Which biaxial strain in the (001) plane gives SrNb2PbO6 (P4/mmm) a mean nearest-neighbour distance of 2.2297 Å, within 0.0010 Å? Runs with SevenNet-l3i5 in SevenNet settle the question. Calculations are available only at the following settings: 0, +1, +2 and +3 %.

At 0 %, the first run yields 2.2071 Å.

It is known that stretching a crystal usually moves its atoms apart. As the value is too low, the search moves to +1 % and obtains 2.2145 Å.

A straight line through the last two runs reaches the target at about +3.1 %. The nearest available setting, +3 %, gives 2.2303 Å.

The result meets the target of 2.2297 Å within the tolerance, so no further run is needed. The search took three runs.